For Zn3Pt3Sb2 (Pmm2), the pressure is varied until the volume per atom reaches 16.147 Å³ within 0.090 Å³. All runs use PET-OMAD-S in UPET 0.3.1. The set of permitted settings is limited to 0, 2, 4 and 8 GPa.

The search starts at 0 GPa, where the result is 16.881 Å³. The result is too high, and because pressure lowers the volume per atom, the search moves to 4 GPa. This run gives 16.314 Å³. The last step was in the right direction but short of the target. The run at 8 GPa yields 15.872 Å³. Between 4 GPa and 8 GPa the result passes the target of 16.147 Å³, but both values stay outside the tolerance and no further setting is available. The best result is 16.314 Å³, at 4 GPa. A straight line through the two results reaches the target at about 5.5 GPa.